Among 11 crystals that contain aluminium, which one has a formation energy of -0.7624 eV/atom (within 0.0900 eV/atom)? We compute candidates singly with SevenNet-0 in SevenNet.

Earlier calculations supply the volume per atom for all candidates. We list them in the table below.

| candidate | structure | volume per atom (Å³) |
|---|---|---|
| Al2InB3N6 | P3m1 | 9.0 |
| MnZnAl9W | P-6m2 | 15.8 |
| Zr3Al3C5 | P6_3/mmc | 12.4 |
| Al2O3 | C2/m | 9.6 |
| MgAl3GaCdO8 | R3m | 10.6 |
| Mg2Mn3AlSe8 | R-3m | 22.8 |
| Li2Al2SiGe3O12 | P1 | 10.8 |
| AlNiCuAg | F-43m | 13.6 |
| AlSb | wurtzite | 30.3 |
| Al4CuRu | P4/nmm | 16.8 |
| AlIn3O6 | R3 | 12.0 |

Among crystals that contain aluminium, a larger volume per atom mostly goes with a higher formation energy, according to earlier results. This guides our choice of candidates.

The search begins with Li2Al2SiGe3O12 and obtains -2.2925 eV/atom.

Too low, so we turn to a larger volume per atom and pick Mg2Mn3AlSe8 (22.8 Å³). The result is -0.7155 eV/atom.

With this the target -0.7624 eV/atom is reached, and this crystal is our answer. The search uses two runs.